The aim is the thickness of a film with (11-20) faces at which the minimum direct gap of In2SbP (P3m1) comes to 1.61 eV, within 0.07 eV. The runs use PBE in the unnamed plane-wave code. Only the settings 4.4, 8.9, 13.3 and 17.8 Å can be computed.

A first calculation at 8.9 Å returns 0.98 eV.

Below the target, and with one run the way to go is unclear. The run at 13.3 Å gives 0.49 eV.

The direction was wrong. At 4.4 Å, on the other side, the value is 1.64 eV.

This is within the tolerance, so the search ends.